This search asks which biaxial strain in the (0001) plane gives Zn4S3O (P3m1) an in-plane stress of 2.41 GPa, to within 0.30 GPa. Each step is a MACE-MPA-0 calculation in MACE. Each candidate setting must come from this list: -2, -1, +1 and +2 %.

The first run, at -1 %, gives -1.50 GPa. The value so far is too low. Since more stretching needs more tensile stress, the next run moves to +2 %, which gives 2.53 GPa. That is within the tolerance, so the search stops here.